Screening crystals that contain bismuth for a target effective electron mass

Which of 13 crystals that contain bismuth has an effective electron mass of 0.29 mₑ, within 0.03 mₑ? To find out, we calculate the effective electron mass for one candidate after another with PBEsol in VASP. For each candidate, the minimum direct gap is known from earlier work, and the table below summarises it.

```
candidate           minimum direct gap (eV)
Sc3BiN4 (C2/m)                          1.3
AgBiF4 (Cmmm)                           1.5
LiCr4BiO8 (I-4m2)                       1.2
LiBiO3 (C2/m)                           1.2
CsBiSe2 (R-3m)                          1.4
CsNb2BiO7 (P4/mmm)                      2.0
Al4GaBi3O12 (R3)                        2.6
SnPbBi2O6 (R-3)                         1.7
TaBi2PO8 (P2/c)                         3.9
KTi2BiO6 (Pmm2)                         2.9
TlBiBr4 (Cmmm)                          1.2
Li2NbBiO6 (Fm-3m)                       1.0
NaBiTe2 (Fdd2)                          0.6
```

To pick candidates, we rely on what earlier results for crystals that contain bismuth show: those with a larger minimum direct gap mostly also have a larger effective electron mass.

Starting with CsNb2BiO7, the effective electron mass is 0.52 mₑ.

The target lies below this value. The next crystal should have a smaller minimum direct gap, and Sc3BiN4, at 1.3 eV, is chosen. Its result is 0.53 mₑ.

For Sc3BiN4 the result went away from the target despite its minimum direct gap, a reminder that the rule of thumb is only rough. The search continues. Because the result is too high, we choose NaBiTe2 next, whose minimum direct gap of 0.6 eV is smaller. Its value is 0.10 mₑ.

Drawing a straight line through the two latest results suggests a minimum direct gap of roughly 0.9 eV. The closest remaining crystal is Li2NbBiO6, at 1.0 eV, which yields 0.27 mₑ.

This is the crystal we were looking for, so the search ends here, after four runs.